In this exercise, the biaxial strain in the (001) plane is varied until the volume per atom of In6Se7 (P2_1/m) equals 26.78 Å³ within 0.03 Å³. The values are calculated with r2SCAN using VASP 6.6.1. The admissible settings for a run are 0, +0.8, +1.6 and +2.4 %. No other values can be treated.

The first run, at 0 %, gives 26.39 Å³.
Because stretching a crystal usually gives it more volume, a result that is too low tells us on which side of the current setting to look. The next run uses +0.8 % and yields 26.60 Å³.
A linear estimate from the last two results places the target near +1.49 %. We therefore run at +1.6 %, the nearest setting available, and obtain 26.80 Å³.
This value is close enough to 26.78 Å³, and the search is complete after three runs.